I want to find the pressure at which the Drude plasma energy of TiFe (CsCl type) reaches 3.687 eV, within 0.010 eV, using PBE calculations in Quantum ESPRESSO. Runs are possible at 0, 2, 4 and 8 GPa and at no other setting.

First setting tried: 0 GPa. Result: 3.610 eV. My starting point was already at the end of the range, and the result there was too low. That leaves only one direction to go, so the next run was 2 GPa, which gave 3.681 eV. Close enough to 3.687 eV. Search done.